For SiSnC2 (P3m1), the strain along [0001] under uniaxial stress that brings the volume per atom to 12.991 Å³ within 0.010 Å³ was sought through calculations with PBEsol in GPAW. Only the values -3, -2, -1 and 0 % can be sampled in the calculations.

Initially, a value of 12.898 Å³ was obtained at −2 %. Because stretching a crystal usually gives it more volume, a value that is too low indicates on which side the next setting should lie. Accordingly, 0 % was tried, with a result of 13.077 Å³. A linear estimate from the last two runs places the target near −1.0 %. The run was made at −1 %, the closest setting available, and gave 12.986 Å³. The target of 12.991 Å³ was thus met within the tolerance, and no further runs were made.